At what share of Cu replaced by Ag does the lattice parameter c of CdCu2GeTe4 (Fmm2) come to 11.950 Å, within 0.040 Å? This is settled by calculations with r2SCAN in GPAW. Calculations are available only at 0, 25, 50, 75 and 100 %.

Starting at 50 %, the result is 12.183 Å. The value exceeds the target, and the way to go is not yet known. A run at 0 % gives 11.966 Å. The result meets the target of 11.950 Å within the tolerance, so the search stops here.